Among 13 crystals that contain aluminium, which one has a transverse speed of sound of 2.6 km/s, within 0.1 km/s? We calculate the transverse speed of sound one candidate at a time with PET-OMat-S in UPET 0.3.1.

To start with, this is the volume per atom of each candidate from earlier calculations:

```
candidate	structure	volume per atom (Å³)
Al2Co5Cu3	Pm	11.809
TiTaAl6	C2/m	15.915
AlN	rock salt	8.417
Nb3Al7Ru2	Fmmm	15.806
Al2CoNi2Pt	P4mm	12.390
Al2Ga5InSb2P6	Fmm2	23.597
Al3CuPtRh3	P4mm	13.604
Al2Ga2As3P	Fmm2	22.920
Al2CoNiO6	R3	9.058
Al5Sb3AsP	Cm	26.689
GaAlN2	Pmn2_1	11.180
Al3Co2Ir	P4/mmm	12.348
Al6GaSb7	I-4m2	30.198
```

Earlier results for crystals that contain aluminium show that a larger volume per atom mostly goes with a lower transverse speed of sound, and we use that to pick the next candidate. We start with Al2CoNiO6, and its transverse speed of sound comes out as 4.7 km/s. We're above the target, so we pick Al2Ga5InSb2P6, whose volume per atom of 23.597 Å³ is larger. That gives 3.0 km/s. A straight line through the last two results puts the target at a volume per atom of about 27.018 Å³. Among the candidates left, Al5Sb3AsP comes nearest with 26.689 Å³, and it gives 3.0 km/s. The value lies above the target. A crystal with a larger volume per atom should help, so Al6GaSb7 (30.198 Å³) is next, giving 2.6 km/s. With that result, close to 2.6 km/s, this crystal is the one the search was looking for.